This entry tracks a search for the biaxial strain in the (100) plane that brings the volume per atom of Re2MoO9 (P4/mmm) to 13.325 Å³, within 0.050 Å³, using MACE-MPA-0 calculations in MACE 0.3.16. Calculations are available only at the following settings: -2, -1, 0, +1 and +2 %.

The search begins at 0 %, which gives 13.843 Å³. The value so far is too high. Since stretching a crystal usually gives it more volume, the next setting to try is -1 %, which gives 13.587 Å³. A straight line through the last two runs reaches the target at about -2.0 %. The nearest available setting is -2 %, which gives 13.335 Å³. The search is finished: the result lies within the tolerance, reached in three runs.